### Screening films that contain oxygen for a target ionisation energy

The task here is to pick out, from 15 films that contain oxygen, one with an ionisation energy of 7.8 eV to within 0.1 eV. The ionisation energy is calculated one crystal after another, using PBE in GPAW.

Here is the mean nearest-neighbour distance for each candidate, taken from earlier calculations.

| candidate | crystal structure | film | mean nearest-neighbour distance (Å) |
|---|---|---|---|
| ZrTiO4(100) | I-4m2 | 5.9 Å | 1.906 |
| CeO2(001) | I4_1/amd | 5.9 Å | 2.224 |
| ZnO(11-20) | wurtzite | 9.9 Å | 1.947 |
| SiGeO4(001) | P2_1/c | 7.0 Å | 1.718 |
| GeSnO4(100) | I-4m2 | 7.8 Å | 1.911 |
| InCuO2(11-20) | R3m | 3.5 Å | 1.961 |
| Mg4CdO5(010) | Immm | 6.6 Å | 2.147 |
| Ta2O5(010) | Cmmm | 19.7 Å | 1.947 |
| GeO2(0001) | P3_121 | 5.8 Å | 1.729 |
| AlInCu2O4(010) | C2/m | 7.7 Å | 1.893 |
| AlCuO2(11-20) | P6_3/mmc | 5.8 Å | 1.828 |
| HfO2(100) | P4_2/nmc | 14.4 Å | 2.052 |
| Al2O3(110) | C2/m | 5.7 Å | 1.784 |
| NbBO4(110) | I4_1/amd | 6.7 Å | 1.581 |
| CsNa2BO3(100) | Pmmn | 8.8 Å | 1.905 |

The choice leans on earlier results for films that contain oxygen, where a larger mean nearest-neighbour distance has mostly meant a lower ionisation energy.

The first run is for GeSnO4(100): 6.8 eV. Too low. Going to a smaller mean nearest-neighbour distance, I picked Al2O3(110) (1.784 Å), which gives 7.2 eV. A linear estimate from the two most recent results suggests a mean nearest-neighbour distance of approximately 1.594 Å. The nearest remaining candidate is NbBO4(110), with 1.581 Å, which yields 7.8 eV. So this crystal is the one, and no further candidates need checking.